Task: find the biaxial strain in the (0001) plane at which the volume per atom of GaIn3Te2Se2 (P3m1) reaches 30.7 Å³, within 0.1 Å³. Each run calculates the volume per atom with r2SCAN+rVV10 in the unnamed code. The available settings are -3.6, -2.4, -1.2 and 0 %. Runs at other settings are not possible.

The search starts at 0 % with a result of 31.2 Å³. With the value too high, the search moves toward -1.2 % because stretching a crystal usually gives it more volume. That run gives 30.7 Å³. The tolerance is met, which completes the search after two runs.